### Finding a crystal with a given minimum direct gap among crystals of space group Cm

The question was which of 10 crystals of space group Cm had a minimum direct gap of 1.31 eV, within 0.06 eV. We calculated the minimum direct gap one candidate at a time, with LDA in CP2K 2026.2. We did not relax the structures in these runs. That had been done beforehand with PBEsol.

We already had the mean atomic mass for each candidate, as the table below shows.

```
candidate     mean atomic mass (u)
LaAs3O8                         41
Zn3SnO4                         47
LaBi3O8                         74
GaInO3                          47
Al2Ga3Sb3As2                    78
Al3In2BN6                       34
LaP3O8                          30
YInN2                           58
Mg2GeS2O2                       31
LaSb3O8                         53
```

For crystals of space group Cm, earlier results suggested that when the mean atomic mass was higher, the minimum direct gap was mostly smaller. That steered the choice.

Our first calculation was for LaAs3O8 and gave a minimum direct gap of 2.32 eV. That was too high, so the next crystal had a higher mean atomic mass. It was LaSb3O8, with 53 u, and it gave 2.06 eV. It was too high, so we went for a crystal with a higher mean atomic mass. That was YInN2, at 58 u, and it came out at 1.31 eV. So this was the crystal we had been looking for.